To find which of 8 crystals that contain hafnium reaches a formation energy of -2.611 eV/atom within 0.060 eV/atom, the candidates are calculated in turn with PBEsol in VASP 6.6.1.

Before the search begins, the mean nearest-neighbour distance of each candidate is taken from earlier calculations and listed in the table that follows.

<table>
<tr><th>candidate</th><th>structure</th><th>mean nearest-neighbour distance (Å)</th></tr>
<tr><td>HfNb2Mo3N6</td><td>P3m1</td><td>2.18</td></tr>
<tr><td>Ca3HfAs2C</td><td>P-6m2</td><td>2.60</td></tr>
<tr><td>Cs2HfVBr6</td><td>P-3m1</td><td>2.84</td></tr>
<tr><td>HfSiGeO6</td><td>P1</td><td>1.70</td></tr>
<tr><td>SrHfGa2O6</td><td>R32</td><td>2.00</td></tr>
<tr><td>HfTiMoN3</td><td>Imm2</td><td>2.13</td></tr>
<tr><td>Zr3Hf3O2</td><td>P1</td><td>2.23</td></tr>
<tr><td>ZrHf3Si4S4</td><td>I4mm</td><td>2.57</td></tr>
</table>

Among crystals that contain hafnium, a larger mean nearest-neighbour distance has mostly gone with a higher formation energy in earlier results. This trend guides the choice of candidates.

The search begins with HfNb2Mo3N6, which gives -0.967 eV/atom. Because the value is too high, the search turns to HfSiGeO6, which has a smaller mean nearest-neighbour distance (1.70 Å). The calculation gives -2.639 eV/atom. This value matches -2.611 eV/atom within the tolerance, so this crystal is the one that was looked for.